We seek, among 13 crystals that contain oxygen, one whose volume per atom is 21.131 Å³ within 0.400 Å³, calculating the volume per atom of one candidate at a time with PBE+D4 in CP2K 2026.2. Each candidate, with its mean atomic mass, which is already known:

\begin{tabular}{lr}
\hline
candidate & mean atomic mass (u) \\
\hline
Sr2SeSO2 (Cc) & 53.0 \\
LuGaO3 (Cm) & 58.5 \\
Rb3K3Ag2O2 (P-4m2) & 62.1 \\
In3Au5O4 (C2/m) & 116.1 \\
GaInO2 (P6\_3/mmc) & 54.1 \\
NaLiCO3 (C2/m) & 15.0 \\
Li2CO3 (C2/c) & 12.3 \\
CaCuSO (Pmmm) & 37.9 \\
NaBiO2 (C2/c) & 66.0 \\
AgBiTeO (P4/nmm) & 115.1 \\
MgZnO2 (R3m) & 30.4 \\
CdO (rock salt) & 64.2 \\
BiPO4 (P2\_1/c) & 50.7 \\
\hline
\end{tabular}

The choice is guided by earlier results for crystals that contain oxygen, in which those with a higher mean atomic mass mostly also have a larger volume per atom.

Run 1, NaLiCO3: 10.948 Å³.

The result falls short of the target. Next: NaBiO2, whose mean atomic mass is higher (66.0 u). Result: 15.440 Å³.

Too low, so a crystal with a higher mean atomic mass is next: AgBiTeO, with mean atomic mass 115.1 u. It gives 21.134 Å³.

AgBiTeO meets the target with 21.134 Å³, after three runs.